A crystal with the wanted formation energy among crystals that contain titanium

I search 13 crystals that contain titanium for a formation energy of -2.1587 eV/atom, within 0.0900 eV/atom. Each candidate gets its own PBEsol calculation in VASP 6.6.1. Earlier calculations give the mean nearest-neighbour distance for each candidate, listed below.

```
candidate            mean nearest-neighbour distance (Å)
TiTa2Nb3N6 (Cm)                                    2.144
HfTi3O8 (Amm2)                                     1.882
TiGe3O8 (C2/m)                                     1.896
TiTaSi2 (P-6m2)                                    2.648
Ti6O (P-31m)                                       2.071
TiPtGe2 (Pmn2_1)                                   2.561
SrYTiB2O7 (R3)                                     1.603
Zr2TiTaSi8 (C222)                                  2.587
La2TiAlSe6 (P4/mmm)                                2.635
Ti3AlCoNiRh2 (Amm2)                                2.572
Ti3Nb2N5 (R-3m)                                    2.128
TiCo6Si3Ge3 (P6mm)                                 2.357
TiPtRuSi2 (I-4m2)                                  2.441
```

I let earlier results for crystals that contain titanium guide the choice. In those, the formation energy is mostly higher where the mean nearest-neighbour distance is larger. The first candidate is La2TiAlSe6, with a formation energy of -1.2290 eV/atom. The value is too high. Next is TiCo6Si3Ge3, with a smaller mean nearest-neighbour distance of 2.357 Å, and it gives -0.5100 eV/atom. Against the rule of thumb, TiCo6Si3Ge3 takes me further from the target. Clearly more than the mean nearest-neighbour distance matters. Since the result lies above the target, I pick HfTi3O8, whose mean nearest-neighbour distance is smaller at 1.882 Å. It gives -3.1886 eV/atom. The linear estimate from the last two results points to a mean nearest-neighbour distance of about 2.065 Å. Ti6O is nearest among those left, with 2.071 Å, and comes out at -0.8664 eV/atom. A straight line through the last two results puts the target at a mean nearest-neighbour distance of about 1.966 Å. Of the crystals left, TiGe3O8 comes nearest (1.896 Å), and it gives -2.1064 eV/atom. That is within the tolerance, so this is the crystal the search was for.